## Finding the strain along [001] under uniaxial stress at which SiGeO4 (Cmmm) reaches a set volume per atom

Aim of these runs: find the strain along [001] under uniaxial stress at which the volume per atom of SiGeO4 (Cmmm) comes to 8.840 Å³ within 0.005 Å³. Method: rigid-ion Morse, program: LAMMPS 22 Jul 2025. My calculations are restricted to -2, -1, 0, +1 and +2 %, so the answer has to come from those runs.

First run at 0 %: 8.868 Å³.

The value so far is too high. Since stretching a crystal usually gives it more volume, I moved to -1 %, which gives 8.841 Å³. That is inside the tolerance, and I need no further runs.